The aim is to identify which of 11 crystals of space group Pmm2 that contain nitrogen has a maximum zone-centre phonon frequency without LO shift of 534 cm⁻¹, within 30 cm⁻¹. The maximum zone-centre phonon frequency without LO shift is calculated for one candidate at a time, using MACE-MPA-0+D3(BJ) in MACE.

For all candidates, the mean atomic mass is available in advance. The values are as follows.

| candidate | mean atomic mass (u) |
|---|---|
| Ti2BrN2Cl | 39.9 |
| AlB3P2N2 | 18.7 |
| GaBN2 | 27.1 |
| GaB3P2N2 | 24.0 |
| AlB3PN3 | 16.6 |
| AlGa2BN4 | 29.2 |
| GaB3PN3 | 21.9 |
| InB3PN3 | 27.5 |
| GaB3AsN3 | 27.4 |
| TaNb3N4 | 64.5 |
| ScNbBr2N2 | 54.3 |

The selection of candidates is guided by earlier results for crystals of space group Pmm2 that contain nitrogen, in which a higher mean atomic mass mostly goes with a lower maximum zone-centre phonon frequency without LO shift.

1. The first calculation is carried out for GaB3PN3 and yields a maximum zone-centre phonon frequency without LO shift of 1100 cm⁻¹.
2. The target has been exceeded, which calls for a higher mean atomic mass. The next candidate is ScNbBr2N2, with 54.3 u, and the result is 540 cm⁻¹.

This is the crystal that was sought, and the search concludes here.